For InSb (zinc blende), the thickness of a film with (110) faces is sought at which the ionisation energy equals 4.804 eV within a tolerance of 0.004 eV. The calculations are done with r2SCAN in VASP. Prior to the calculations, each crystal structure had been relaxed with PBE. Calculations can be carried out only at the following settings: 4.7, 7, 9.3 and 11.7 Å.

The initial calculation at 4.7 Å yields 5.029 eV. The first run, at the extreme setting, gave a value that was too high, which leaves only one direction open. The run at 7 Å comes next and yields 4.811 eV. The result moved toward the target without reaching it, so 9.3 Å, further on, is tried next. The result is 4.802 eV. This is within the tolerance, and the search ends here.